For TaNbO5 (P2_1/m), we search for the pressure that gives a lattice parameter a of 3.85 Å, within 0.01 Å, using PET-OMAD-S as implemented in UPET. We compute this quantity only at 0, 4, 8 and 16 GPa.

Starting at 0 GPa, we obtain a value of 3.90 Å. With the current value too high, we turn to 4 GPa, because pressure usually shortens the lattice parameters. This run yields 3.87 Å. From a linear estimate, the target lies at about 6.7 GPa. The nearest setting we can use is 8 GPa, and it yields 3.85 Å. With this value inside the tolerance around the target of 3.85 Å, the search concludes.